The aim is to find, among 11 crystals that contain gold, one with a density of 8.132 g/cm³ within 0.300 g/cm³. Candidates are calculated one after the other with MACE-MPA-0 in MACE.

For all candidates, the mean atomic mass is known in advance:

| candidate | structure | mean atomic mass (u) |
|---|---|---|
| InAu2Sb | Pmmn | 158 |
| Au2PdSn | F-43m | 155 |
| CaAu5 | F-43m | 171 |
| Mg2AgAu | Heusler | 88 |
| La2AuPdSi4 | Amm2 | 87 |
| Li7AuO4 | R-3m | 26 |
| In2AgAu2 | P-3m1 | 146 |
| ScAu2BiO4 | P-3m1 | 89 |
| Zn2AgAu | Heusler | 109 |
| Au2O3 | Fdd2 | 88 |
| NiAuPd2Ge2 | P-6m2 | 102 |

Earlier results for crystals that contain gold show that those with a higher mean atomic mass mostly have a higher density. This trend guides the choice of candidates.

1. Starting with InAu2Sb, the result is 10.991 g/cm³.
2. Above the target, the search moves to a lower mean atomic mass and takes Zn2AgAu (109 u). This gives 11.255 g/cm³.
3. Contrary to the rule of thumb, Zn2AgAu lies further from the target. The mean atomic mass alone does not decide the result, and the search goes on. Being above the target, this calls for a lower mean atomic mass. La2AuPdSi4, at 87 u, gives 7.016 g/cm³.
4. From a straight line through the two latest results, the target corresponds to a mean atomic mass of roughly 93 u. Among the remaining crystals, ScAu2BiO4 (89 u) is closest. Its result is 9.133 g/cm³.
5. This is too high, so a crystal with a lower mean atomic mass is next: Mg2AgAu, with a mean atomic mass of 88 u. It gives 8.105 g/cm³.

This result lies within the tolerance, so this crystal is the one looked for.